The biaxial strain in the (110) plane at which BAs (zinc blende) attains a chosen mean nearest-neighbour distance

We next determine the biaxial strain in the (110) plane that gives BAs (zinc blende) a mean nearest-neighbour distance of 2.0918 Å, within 0.0010 Å, through a series of PET-OMat-S calculations in UPET 0.3.1. Runs are available at -1, 0, +1 and +2 % and at no other settings.

Beginning at 0 %, we find 2.0860 Å. The value so far is too low. Since stretching a crystal usually moves its atoms apart, the next run moved to +2 %, which gave 2.0985 Å. The linear estimate based on the last two runs is about +0.9 %. Running at +1 %, the nearest setting on offer, gives 2.0923 Å. This is within the tolerance of the target value, so the search ends here after three runs.